Search over strain along [0001] under uniaxial stress for a target band gap of ScInN2 (P-3m1)

The aim was to find the strain along [0001] under uniaxial stress at which the band gap of ScInN2 (P-3m1) reached 0.82 eV, within 0.01 eV. Each run was a PBE calculation in CP2K 2026.2. The settings open to the runs were limited to -2.4, -1.2, 0, +1.2 and +2.4 %.

At 0 %, the first result was 0.71 eV. Since the result was too low and a single run did not show the direction, +1.2 % was tried next. The value there was 0.65 eV. The straight line through the two latest points met the target at about −2.2 %. At −2.4 %, the nearest available setting, the result was 0.82 eV. That value was close enough to 0.82 eV, and the search stopped there, having taken three runs.